### Adjusting strain along [001] under uniaxial stress to reach a target volume per atom in Se5S (P1)

The aim is to find the strain along [001] under uniaxial stress that brings the volume per atom of Se5S (P1) to 26.95 Å³, within a tolerance of 0.02 Å³. The calculations are carried out with r2SCAN+D3(BJ) in VASP 6.6.1. Calculations could be carried out only at the following settings: -2, -1, 0, +1 and +2 %.

A first calculation was made at 0 %. It gave 26.75 Å³. Since the value so far is too low and stretching a crystal usually gives it more volume, the search continued with +1 %. This run gave 26.84 Å³. A straight line through the last two runs reaches the target at about +2.2 %. The nearest available setting, +2 %, gave 26.95 Å³. This result falls within the accepted tolerance around the target of 26.95 Å³. No further setting was tested.